Out of 10 films with (111) faces, which one comes to an ionisation energy of 9.6 eV, within 0.2 eV? We check the candidates one after another with HSE06@PBE in GPAW 26.7.0. Before these calculations, the structures had been relaxed with r2SCAN.

Previous calculations provide a starting point: the band gap of each candidate, shown here.

| candidate | crystal structure | film | band gap (eV) |
|---|---|---|---|
| Rb2PtI6(111) | Fm-3m | 12.9 Å | 1.400 |
| Mg2Ge(111) | antifluorite | 7.3 Å | 1.163 |
| Si(111) | diamond | 12.6 Å, H-capped | 1.574 |
| CdF2(111) | fluorite | 15.6 Å | 5.186 |
| K2Te(111) | antifluorite | 9.5 Å | 2.734 |
| Cs2ZrI6(111) | Fm-3m | 13.3 Å | 3.146 |
| Mg3P2(111) | Pn-3m | 6.9 Å | 2.110 |
| BaCl2(111) | fluorite | 4.2 Å | 6.353 |
| Cs2PtI6(111) | Fm-3m | 13.0 Å | 1.534 |
| SrF2(111) | fluorite | 6.6 Å | 8.329 |

The choice is guided by a pattern seen earlier in films with (111) faces. Those whose band gap is larger mostly have a higher ionisation energy.

The search begins with Si(111), giving 5.1 eV.

That falls short of the target, which points to a larger band gap. The choice is BaCl2(111), with a band gap of 6.353 eV, and it comes out at 8.0 eV.

That is too low, so the next pick has a larger band gap: SrF2(111), at 8.329 eV. It gives 9.5 eV.

With this result, the search is over: this is the crystal we wanted, found after three runs.